To find a crystal with a volume per atom of 16.0 Å³, within 0.7 Å³, candidates from a set of 13 crystals of three elements are calculated one by one. The calculations use LDA in SIESTA. The following table shows the mean atomic mass of all candidates, known in advance.

\begin{tabular}{lrr}
\hline
candidate & structure & mean atomic mass (u) \\
\hline
V6BiSb3 & R3m & 88.0 \\
AlBP2 & Cm & 24.9 \\
LiInTe2 & P3m1 & 94.2 \\
SrTiO3 & P4mm & 36.7 \\
Mg3ZnO4 & Pmmm & 25.3 \\
CuPbTe2 & P4/mmm & 131.5 \\
CoNi2Cu & P2/m & 60.0 \\
PtW2S6 & P3m1 & 83.9 \\
Li2InAu & F-43m & 81.4 \\
TiWO4 & Cmmm & 49.3 \\
SrAu2Si2 & I4/mmm & 107.5 \\
TiBeN2 & P-6m2 & 21.2 \\
Co8SiGe3 & Imm2 & 59.8 \\
\hline
\end{tabular}

For crystals of three elements, the mean atomic mass and the volume per atom have mostly risen together in earlier results. Those with a higher mean atomic mass tend to have a larger volume per atom, and this guides the choice. TiWO4 is calculated first, with a result of 10.5 Å³. That is below the target. The next candidate therefore has a higher mean atomic mass: Li2InAu, at 81.4 u, which gives 16.2 Å³. The search stops here, since this crystal is the one that was looked for.